# Target minimum direct gap for MgO (rock salt): scan of biaxial strain in the (111) plane

At which biaxial strain in the (111) plane does the minimum direct gap of MgO (rock salt) reach 6.1 eV within 0.1 eV? Determined by calculations with HSE06@PBE in GPAW 26.7.0. The structures used had been relaxed with PBEsol. Of all settings, only -1.5, 0, +1.5 and +3 % can be used for runs.

The first run, at 0 %, gives 6.5 eV.

Too high, direction unknown from one run. Second run at +1.5 % gives 6.2 eV.

The search is complete after two runs, as this result lies within tolerance.